For ZrO2 (P4_2/nmc), the pressure is sought at which the static permittivity equals 45.5 within 0.8. The search uses r2SCAN as implemented in the unnamed code. Calculations can be run only at the following settings: 0, 1.5, 3 and 6 GPa.

Starting at 6 GPa yields 39.4. Next is 3 GPa, which gives 45.6. It was chosen because the first run, at an extreme of the range, gave a value below the target, so only one side of the range was left to search. The target is reached to within tolerance, and the search ends.